## On the choice of biaxial strain in the (001) plane that gives HfSnO4 (Cmmm) a desired maximum zone-centre phonon frequency without LO shift

This section follows a search for the biaxial strain in the (001) plane that gives HfSnO4 (Cmmm) a maximum zone-centre phonon frequency without LO shift of 745.0 cm⁻¹, within 3.0 cm⁻¹, the maximum zone-centre phonon frequency without LO shift being calculated with PBEsol in VASP. The calculations, however, can be carried out only at the settings 0, +1, +2 and +3 %, and the answer must therefore be sought among these values.

The first run, at 0 %, gives 761.7 cm⁻¹. The search began at an end of the available settings, where the result proved too high. With every remaining option on the opposite side, the natural next step was +1 %, and it produced 744.1 cm⁻¹. The result falls within the tolerance of the target, and the search is complete after two runs. Interpolating between the runs, one would reach exactly 745.0 cm⁻¹ at about +0.95 %.